# Finding the biaxial strain in the (001) plane that gives TeO2 (P2_12_12_1) a target volume per atom

At which biaxial strain in the (001) plane does the volume per atom of TeO2 (P2_12_12_1) come to 16.657 Å³, within 0.030 Å³? This was determined from MACE-MPA-0 calculations in MACE. It should be kept in mind that calculations are possible at -1.5, -0.75, 0, +0.75 and +1.5 % and at no other settings.

Starting at −0.75 %, the result is 16.812 Å³. The value so far is too high. Since stretching a crystal usually gives it more volume, the next run uses −1.5 %, which gives 16.650 Å³. The target of 16.657 Å³ is thus met within tolerance, and the search stops here. If the runs are interpolated, exactly 16.657 Å³ corresponds to about −1.468 %.